Question: at which strain along [001] under uniaxial stress does the mean nearest-neighbour distance of InNi2Sb (Pmn2_1) reach 2.5644 Å, within 0.0005 Å? Calculations with PBEsol in VASP answer it. Only the settings -4.5, -3, -1.5 and 0 % are available for runs.

The first run, at -4.5 %, gives 2.5709 Å. An extreme setting was tried first, and its value is too high. The search therefore moves to the remaining side, starting with -3 %, which yields 2.5678 Å. Drawing a straight line through the last two results puts the target near -1.4 %. The run at -1.5 %, the nearest setting, gives 2.5642 Å. That is within the tolerance. The search stops here, after three runs.